Identifying a crystal with a specified density among crystals that contain oxygen

Among 13 crystals that contain oxygen, we searched for one with a density of 2.8 g/cm³ to within 0.2 g/cm³. Each candidate was calculated in turn with PBE+U as implemented in Quantum ESPRESSO 7.5.

The following table lists the mean atomic mass, which is known for every candidate.

```
candidate                  mean atomic mass (u)
TiO2 (P3_221)                              26.6
BaTiO3 (cubic perovskite)                  46.6
NaTi2BiO6 (P4mm)                           42.4
CaTiO3 (cubic perovskite)                  27.2
SrTi2PbO6 (I4mm)                           48.7
TiSiO4 (F-43m)                             23.3
TiO2 (rutile)                              26.6
SrTiO3 (R3m)                               36.7
Ti2N2O (Cmc2_1)                            27.9
TiGeO4 (Cmmm)                              30.7
ZrTiPb2O6 (I4/m)                           64.9
TiSiO4 (Cmmm)                              23.3
Li2TiSiO5 (P4/nmm)                         18.9
```

In earlier results for crystals that contain oxygen, crystals whose mean atomic mass is higher mostly have a higher density. We rely on this trend when selecting candidates.

TiSiO4 (Cmmm) was calculated first and gave a density of 4.1 g/cm³. Since the value was above the target, we chose a crystal with a lower mean atomic mass. The choice was Li2TiSiO5, at 18.9 u, which gave 3.0 g/cm³. It is therefore the crystal that was looked for. The search required two runs.